**Matching a target density in Mg10GeBi (C2) through the pressure**

Here the goal is a density of 3.49 g/cm³ for Mg10GeBi (C2), within 0.02 g/cm³, and the setting to vary is pressure. All runs use PBEsol in SIESTA 5.4.2. As for the grid, it covers 0, 1.5, 3 and 4.5 GPa and nothing in between, since no other settings could be run.

The first run, at 0 GPa, gives 3.22 g/cm³. So far the result is too low, and pressure raises the density. That points to 3 GPa, and running it gave 3.43 g/cm³. A straight line through the last two runs reaches the target at about 3.9 GPa. The nearest available setting is 4.5 GPa, which gives 3.52 g/cm³. No setting hits the target. The target of 3.49 g/cm³ lies between the results for 3 GPa and 4.5 GPa, two neighbouring settings, but neither is within tolerance. The closest is 4.5 GPa at 3.52 g/cm³, and a straight line between the two results reaches the target at about 4.0 GPa.